Candidates: 10 single layers. The minimum direct gap of each is calculated in turn with PBE+D3 in SIESTA until one reaches 1.3 eV within 0.1 eV. Mean nearest-neighbour distance for each candidate, from earlier calculations:

| candidate | mean nearest-neighbour distance (Å) |
|---|---|
| GaInS2 | 2.471 |
| Bi2Te2Se | 3.085 |
| MgCdBr4 | 2.732 |
| MgCdI4 | 2.970 |
| MgCdCl4 | 2.569 |
| Ga2In2Se3S | 2.558 |
| GeSnSb4Te8 | 3.007 |
| BiSbTe3 | 3.095 |
| In2S3 | 2.609 |
| CdBiClO2 | 2.268 |

The choice of candidate follows a trend seen in earlier results for single layers. There, a larger mean nearest-neighbour distance mostly comes with a smaller minimum direct gap.

The first candidate is GaInS2, with a minimum direct gap of 2.0 eV.

Since the value exceeds the target, In2S3 is chosen next for its larger mean nearest-neighbour distance of 2.609 Å. Result: 1.2 eV.

The target of 1.3 eV is met by this crystal, and the search stops here.